Dependence of the density of states near the Fermi level of Ti (hcp) on thickness of a film with (0001) faces

At which thickness of a film with (0001) faces does the density of states near the Fermi level of Ti (hcp) equal 2.1 states/eV per atom, within 0.1 states/eV per atom? LDA calculations in GPAW are used to answer this. Structural relaxation had been carried out beforehand with PBE. Runs are available at 4.6, 9.3, 13.9 and 18.6 Å and at no intermediate or further settings.

The first run, at 9.3 Å, gives 1.8 states/eV per atom.
This is too low. Since one run does not show which direction to go, a second run is made at 13.9 Å. It gives 1.5 states/eV per atom.
The value moved away from the target. The next run is therefore at 4.6 Å, on the opposite side, and gives 2.1 states/eV per atom.
Since this is close enough to 2.1 states/eV per atom, the search is complete.